Using r2SCAN in VASP, candidates from 13 films with (111) faces are calculated one after another to find a surface energy of 1.36 J/m², within 0.06 J/m².

For each candidate, the mean nearest-neighbour distance is already known from earlier calculations:

| candidate | crystal structure | film | mean nearest-neighbour distance (Å) |
|---|---|---|---|
| Cu3Ag(111) | Cu3Au type | 6.4 Å | 2.5717 |
| Cd3Ni(111) | Cu3Au type | 7.1 Å | 2.7996 |
| TaRu3(111) | Cu3Au type | 4.5 Å | 2.5568 |
| Rb2TeCl6(111) | Fm-3m | 6.1 Å | 2.7432 |
| Ga2Au(111) | antifluorite | 7.0 Å | 2.6128 |
| Li2Se(111) | antifluorite | 17.4 Å | 2.5705 |
| Al(111) | fcc | 7.0 Å | 2.8147 |
| Ag2O(111) | Pn-3m | 10.9 Å | 2.0594 |
| Cs2SnI6(111) | Fm-3m | 20.0 Å | 3.1567 |
| Ni2Si(111) | antifluorite | 6.1 Å | 2.2370 |
| TiAl3(111) | Cu3Au type | 4.6 Å | 2.7214 |
| Cs2SnBr6(111) | Fm-3m | 6.2 Å | 2.8793 |
| Pd3Sn(111) | Cu3Au type | 9.2 Å | 2.7939 |

Guiding the choice is a trend seen in earlier results for films with (111) faces, where a larger mean nearest-neighbour distance mostly goes with a lower surface energy.

For Cs2SnBr6(111), the first candidate, the surface energy comes out as 0.08 J/m².

Since the result is below the target, the next candidate has a smaller mean nearest-neighbour distance. The choice is Ni2Si(111) (2.2370 Å), which gives 1.49 J/m².

This is too high, so a crystal with a larger mean nearest-neighbour distance is next: TaRu3(111), with 2.5568 Å. It gives 2.42 J/m².

Contrary to expectation, the value for TaRu3(111) is further from the target, showing that the mean nearest-neighbour distance is not the only factor. The search continues from here. With the result too high, Cd3Ni(111) is chosen for its larger mean nearest-neighbour distance of 2.7996 Å. It yields 0.66 J/m².

Drawing a straight line through the two latest results gives a mean nearest-neighbour distance of about 2.7030 Å. Among the remaining crystals, TiAl3(111) (2.7214 Å) is nearest, with a result of 1.38 J/m².

With this result, the crystal sought has been found.